**Adjustment of pressure to reach the required lattice parameter b of HfPdWSi (Pmmm)**

Calculations with PBE in VASP were run to find the pressure that brought the lattice parameter b of HfPdWSi (Pmmm) to 4.192 Å within 0.002 Å. Runs were restricted to 0, 2.5, 5 and 10 GPa.

The search started at 0 GPa, which gave 4.220 Å.

The last result was too high. The next setting, 5 GPa, was chosen on the side indicated by the fact that pressure usually shortens the lattice parameters. It gave 4.193 Å. The result met the target of 4.192 Å within the tolerance, so no further runs were made.